For WMo3Se3S5 (Pm), I searched for the share of Mo replaced by Hf that sets its formation energy to -1.15 eV/atom, within 0.01 eV/atom, using PBE+D3(BJ) in VASP 6.6.1. Only the following settings could be computed: 0, 33.3, 66.7 and 100 %.

I started at 33.3 % and got -0.93 eV/atom. The result is too high, and I do not yet know which way to turn. At 66.7 %, I get -0.99 eV/atom.

I moved the right way but fell short, so next came 100 %, which gives -1.15 eV/atom. Since this is within the tolerance, there was no need for another run.